TiAl (WC type): lattice parameter c against pressure

The pressure giving TiAl (WC type) a lattice parameter c of 4.5431 Å (within 0.0020 Å) is sought. Each run uses MEAM in LAMMPS 22 Jul 2025. Runs are available only at 0, 4, 8 and 12 GPa.

First run at 8 GPa gives 4.5312 Å.

Because pressure usually shortens the lattice parameters, a value that is too low calls for a step toward 4 GPa. Run at 4 GPa: 4.5431 Å. That meets the tolerance. No further runs needed.